Calculations with PBEsol in Quantum ESPRESSO, one candidate at a time, are to find which of 12 crystals that contain lead has a volume per atom of 19.36 Å³ within 1.00 Å³. For all candidates, the mean atomic mass is known in advance:

| candidate | structure | mean atomic mass (u) |
|---|---|---|
| SiPbO4 | I-4 | 49.9 |
| PbBr2 | fluorite | 122.3 |
| TiSnPb2O6 | Pmm2 | 67.7 |
| Pb2SeS | Pmm2 | 131.4 |
| LaGaPb | P6_3/mmc | 138.6 |
| Hg3Pb3Te4Se2 | P3m1 | 157.6 |
| Zn2Pb | P6_3/mmc | 112.7 |
| ZnPbS2 | R-3m | 84.2 |
| CaZrPd2Pb | Cmmm | 110.3 |
| SnPbTe2 | R-3m | 145.3 |
| HgPb3Te3Se | R3m | 160.5 |
| Hf2GePbO6 | P4/mmm | 73.3 |

In crystals that contain lead, as earlier results show, the volume per atom mostly rises with the mean atomic mass, being larger where the mean atomic mass is higher, and the choice follows this. The search starts with TiSnPb2O6, which gives 13.15 Å³. The result is too low, which points to a higher mean atomic mass. The next candidate is therefore ZnPbS2, with a mean atomic mass of 84.2 u, and it gives 20.28 Å³. This crystal matches the target, and the search ends here.